At what pressure does the minimum direct gap of BaIBr (half-Heusler) reach 3.87 eV, to within 0.01 eV? In this example we answer that question with PBEsol calculations in GPAW. We are limited to a fixed set of settings here, namely 0, 2, 4 and 8 GPa, so no other values can be chosen.

Our first calculation is at 0 GPa. The result is 4.00 eV. Our first run sat at one end of the range of settings, and the value it gave was too high. The only way forward is towards the other end, so we try 2 GPa next and obtain 3.93 eV.

The last two runs define a straight line, which crosses the target near 3.7 GPa. The closest setting on offer is 4 GPa. It gives 3.87 eV. That is close enough to the target of 3.87 eV, and we can stop.